## Screening crystals of space group C2/m that contain oxygen for a target maximum zone-centre phonon frequency without LO shift

Which of 10 crystals of space group C2/m that contain oxygen has a maximum zone-centre phonon frequency without LO shift of 906 cm⁻¹, within 10 cm⁻¹? The maximum zone-centre phonon frequency without LO shift is calculated with PET-OMAD-S in UPET, one candidate at a time. Earlier calculations give the following volumes per atom for the candidates.

```
candidate   volume per atom (Å³)
Ga2O3                     10.573
Sr2Nb2O7                  17.570
Co2PtSnO4                 10.760
In2Si2O7                  12.051
Li3In2CoO6                 9.968
Mg2Nb2O7                  13.493
Ru3WO8                    10.579
Co2PdPtO4                 10.059
K2WO4                     18.188
In2CoAg3O6                13.220
```

Guide for the choice: in earlier results for crystals of space group C2/m that contain oxygen, the maximum zone-centre phonon frequency without LO shift was mostly higher where the volume per atom was larger.

The first candidate is Co2PdPtO4, with a maximum zone-centre phonon frequency without LO shift of 709 cm⁻¹. The result is below the target. We move to a larger volume per atom and take Mg2Nb2O7 (13.493 Å³), which gives 904 cm⁻¹. It meets the target 906 cm⁻¹, and the search ends with this crystal.